Crystals of three elements: locating a target effective hole mass

The task is to find a crystal with an effective hole mass of 2.5 mₑ, within 0.1 mₑ, among 15 crystals of three elements. The effective hole mass of each candidate is computed separately with vdW-DF in SIESTA 5.4.2.

For each candidate, the band gap from earlier calculations is:

```
candidate         structure  band gap (eV)
GaInP2                 P3m1           0.32
TiSiO4                 Cmmm           1.09
Cs2NiF6               Fm-3m           1.56
YTaO4                 P-4m2           2.33
NaReO4             I4_1/amd           3.81
ScBN2                  Pmma           0.64
NaScO2             I4_1/amd           3.49
Al3InO6                  R3           3.29
Hf2CN4                P-3m1           2.45
Ti2CN4                P-3m1           0.91
Zr3HfS8               P-4m2           0.93
Ge2N2O               Cmc2_1           2.21
ZrCO4              I4_1/amd           3.91
CaTiO3     cubic perovskite           1.85
Zr2CN4                P-3m1           1.97
```

Among crystals of three elements, a larger band gap mostly goes with a larger effective hole mass, according to earlier results. The search uses this rule.

Start with CaTiO3. The result is 1.2 mₑ.

The result is below target, so a larger band gap is called for. Al3InO6 has 3.29 eV and comes out at 2.5 mₑ.

The search therefore ends with this crystal.